Calculations with LDA in VASP are used to find the thickness of a film with (110) faces at which SiS2 (I-42d) has a minimum direct gap of 2.388 eV, within 0.007 eV. Structural relaxation had been carried out separately, with PBEsol, prior to these calculations. No settings other than 7.8, 9.7, 11.7 and 13.6 Å can be used for runs.

At 9.7 Å, a value of 2.366 eV is obtained in the first run.

A second run at 11.7 Å is needed, because the first value is too low and one run gives no direction. It yields 2.385 eV. The result is close enough to 2.388 eV, so the search is ended. In total, two runs were made.